Search over pressure for a set volume per atom in H2SeC4N (P2_1/c)

The question is at what pressure the volume per atom of H2SeC4N (P2_1/c) reaches 11.93 Å³, to within 0.06 Å³. It is answered by calculations with HSE06+D3 in VASP 6.6.1. For reference, the available settings are 0, 0.5, 1 and 1.5 GPa, and no others.

We begin at 0 GPa, which gives 12.87 Å³. Current result too high. Physically, pressure lowers the volume per atom. That points towards 0.5 GPa, which returns 12.33 Å³.

Drawing a straight line through the last two points puts the target near 0.87 GPa. We run the nearest available setting, 1 GPa, and get 11.91 Å³. Inside the tolerance, so no further runs are needed. Three runs in all.